The aim is a lattice parameter a of 4.14 Å for Al2AsP (R3m), within 0.01 Å. The share of P replaced by Sb required is searched for with PBE in VASP 6.6.1. Calculations are available for 0, 33.3, 66.7 and 100 % only.

At 33.3 %, the first run yields 4.06 Å. The value is too low. Since one run does not show which way to go, a second run is made at 0 %, giving 3.97 Å. A straight line through the last two runs reaches the target at about 63 %. The nearest available setting, 66.7 %, gives 4.14 Å. This is within the tolerance, and the search is ended.